## Which of the films that contain ruthenium has the wanted maximum atomic spin moment

Here the question is which of 8 films that contain ruthenium gives a maximum atomic spin moment of 0.4 μB. A deviation of 0.1 μB is allowed. The maximum atomic spin moment is calculated candidate by candidate, using LDA in VASP. These calculations used fixed structures. They had been relaxed earlier with PBEsol. Earlier calculations give the density of states near the Fermi level of each candidate. The table lists them.

| candidate | crystal structure | film | DOS within 0.2 eV of the Fermi level (states/eV per atom) |
|---|---|---|---|
| FeRu2Pb(110) | Heusler | 11.0 Å | 1.2 |
| CoRuSiGe(100) | P2_1 | 13.9 Å | 0.6 |
| Al2CoRu(110) | P4/mmm | 6.2 Å | 1.1 |
| AlCoNiRu(110) | F-43m | 8.1 Å | 1.4 |
| CoRu(0001) | – | 9 Å, Co at the surface | 1.4 |
| FeCoRu(010) | – | 8 Å, Ru at the surface | 1.5 |
| AlCoRu(001) | Cmcm | 10.6 Å | 1.3 |
| Ir3Ru3Se2O10(010) | – | 10 Å, Se at the surface | 0.7 |

Earlier results cover films that contain ruthenium. In them, the maximum atomic spin moment is mostly larger where the density of states near the Fermi level is higher. This helps decide which candidate to try.

The first candidate is CoRu(0001). Its maximum atomic spin moment comes out at 1.4 μB. This lies above the target. A lower density of states near the Fermi level should help. Al2CoRu(110) is taken next, with a density of states near the Fermi level of 1.1 states/eV per atom. The result is 0.4 μB. The value lies within the tolerance. The crystal we wanted has been found.